We look for the biaxial strain in the (001) plane that gives In6AsP5 (C222) a volume per atom of 27.052 Å³, within 0.050 Å³, using GFN1-xTB calculations in tblite 0.8.0. For this exercise, the available settings are limited to -2.4, -1.2, 0, +1.2 and +2.4 %.

We start at -1.2 % and obtain 26.588 Å³.

So far the result is too low, and it is known that stretching a crystal usually gives it more volume. The search therefore continues with +1.2 % and obtains 27.068 Å³. That is close enough to 27.052 Å³ to lie within the tolerance, so the search stops after two runs.